### A worked example: pressure and the lattice parameter c of LaYGa2O6 (P4/mmm)

Here we search for one setting. What pressure brings the lattice parameter c of LaYGa2O6 (P4/mmm) to 3.8509 Å? We accept any result within 0.0040 Å. The runs use SevenNet with SevenNet-l3i5. Keep in mind that we cannot pick any setting we like. Runs exist for 0, 3, 6 and 12 GPa and nothing else.

First try: 0 GPa. This gives 3.8702 Å.

So far the value is too high. Since pressure usually shortens the lattice parameters, the search moves to 3 GPa. That run gives 3.8497 Å. The result lies within the tolerance. The search is over after two runs.